Task: find the biaxial strain in the (110) plane at which the Fermi velocity of AlNi (CsCl type) reaches 7.27 ×10⁵ m/s, within 0.01 ×10⁵ m/s. Calculations with PBE in Quantum ESPRESSO 7.5. Before the runs, all structures had been relaxed with PBEsol. Runs are available only at -1.6, -0.8, 0, +0.8 and +1.6 %.

First run at 0 % gives 7.33 ×10⁵ m/s. To see which way to go from a value that is too high, run at -1.6 %. It gives 7.38 ×10⁵ m/s.

Estimate by straight line: +1.92 %. Next run at +1.6 %: 7.21 ×10⁵ m/s. From a linear fit to the last two runs, target near +0.47 %. Closest setting +0.8 % gives 7.27 ×10⁵ m/s. The result is close enough to 7.27 ×10⁵ m/s. Search ends.